Using evGW0@r2SCAN in VASP, I went through 8 crystals of space group C2 one at a time to find one with a minimum direct gap of 2.33 eV, allowing 0.08 eV. I used structures that had been relaxed beforehand with HSE06. The mean atomic mass of each candidate was already known and is listed below.

| candidate | mean atomic mass (u) |
|---|---|
| TaNb3Ga4O16 | 41.44 |
| Ga2Cu2Se3S | 66.94 |
| In2Ag2TeSe3 | 101.24 |
| Ga2Ag2TeSe3 | 89.96 |
| Si3Sn3N8 | 39.46 |
| Na2BiSbO4 | 55.09 |
| Sc2In2P3F3 | 46.95 |
| Al2Ag2TeSe3 | 79.28 |

For crystals of space group C2, a higher mean atomic mass had mostly gone with a smaller minimum direct gap in earlier results. I chose candidates with that in mind.

First I calculated TaNb3Ga4O16. Its minimum direct gap was 5.31 eV. That was too high, so I took a crystal with a higher mean atomic mass next: Ga2Ag2TeSe3, with a mean atomic mass of 89.96 u. It gave 1.32 eV. A linear estimate from the previous two results put the target at a mean atomic mass near 77.68 u. Next was Al2Ag2TeSe3, whose mean atomic mass of 79.28 u was the closest left, and it came out at 2.36 eV. Since that was close enough to 2.33 eV, this crystal was the one sought.